**A target shear modulus among crystals that contain indium**

To find a shear modulus of 20 GPa within 1 GPa among 12 crystals that contain indium, the candidates are calculated one by one with MACE-MPA-0+D3(BJ) in MACE.

The table below lists the mean nearest-neighbour distance of every candidate, taken from earlier calculations.

| candidate | structure | mean nearest-neighbour distance (Å) |
|---|---|---|
| AlIn3Hg2Te8 | C2 | 2.754 |
| Na2InAgO2 | I4mm | 2.132 |
| ScInO3 | Pmn2_1 | 2.152 |
| In3As2P | Cmc2_1 | 2.582 |
| Al3InHg2Te8 | C2 | 2.678 |
| Y2GaInSe6 | P-6m2 | 2.651 |
| Al2GaIn9Se12 | P31m | 2.609 |
| AlGaInP3 | C222_1 | 2.403 |
| LiInSn2O6 | Pmm2 | 2.014 |
| ScInO3 | R-3c | 2.071 |
| AlIn3B2As4P2 | C2 | 2.318 |
| AlInSe3 | R32 | 2.581 |

For crystals that contain indium, earlier results indicate that the mean nearest-neighbour distance and the shear modulus mostly move in opposite directions: a larger mean nearest-neighbour distance tends to accompany a smaller value of shear modulus. The choice of candidates follows this.

First, AlIn3B2As4P2 is calculated, giving a shear modulus of 27 GPa. To bring the value down, the next candidate is AlGaInP3, with a larger mean nearest-neighbour distance of 2.403 Å. Its result is 39 GPa. Contrary to the rule of thumb, AlGaInP3 lies further from the target than the previous candidate. Other factors besides the mean nearest-neighbour distance evidently matter, and the search goes on. Because the result is too high, AlIn3Hg2Te8 is calculated next. Its mean nearest-neighbour distance of 2.754 Å is larger, and it yields 14 GPa. The last two results, joined by a straight line, point to a mean nearest-neighbour distance of about 2.670 Å. Al3InHg2Te8, with 2.678 Å, is the closest remaining candidate and gives 16 GPa. A straight line through the previous two results reaches the target at a mean nearest-neighbour distance of about 2.526 Å. Calculating AlInSe3, the closest remaining candidate at 2.581 Å, gives 20 GPa. This crystal fulfils the condition, which concludes the search.